Question: which of the 12 crystals of space group I4_1/a has a density of 5.007 g/cm³, within 0.200 g/cm³? The density is calculated with PBEsol in Quantum ESPRESSO, one candidate at a time.

Already available for all candidates is the mean atomic mass:

```
candidate  mean atomic mass (u)
NaReO4                    45.53
NaTcO4                    30.66
InAsO4                    42.29
K2Si2O5                   23.82
BaWO4                     64.19
WPbO4                     75.84
CaNi2O4                   31.64
HfGeO4                    52.52
NbSe2                     83.62
KIO4                      38.33
CaAu2O4                   71.14
RbReO4                    55.95
```

Among crystals of space group I4_1/a, a higher mean atomic mass has mostly gone with a higher density in earlier results. The choice of candidate follows this trend. First, CaAu2O4. Result: 9.193 g/cm³. Above the target, so the choice moves to a lower mean atomic mass. CaNi2O4 (31.64 u) gives 4.949 g/cm³. This crystal is the one sought, and the search ends.